The question is which biaxial strain in the (010) plane brings the density of Li2CdSnS4 (Pmn2_1) to 3.289 g/cm³, within 0.008 g/cm³. Runs with r2SCAN in VASP are used to find it. The search is restricted to -1.5, 0, +1.5 and +3 %, since runs are possible at these settings alone.

A first calculation is made at 0 %. It yields 3.398 g/cm³.

The value obtained so far was too high. It is known that stretching a crystal usually lowers its density. The next run therefore used +1.5 %, on the side this points to. It gave 3.347 g/cm³.

A linear estimate puts the target at roughly +3.2 %. The nearest setting, +3 %, gives 3.293 g/cm³.

This value is within the tolerance. The search ends after three runs.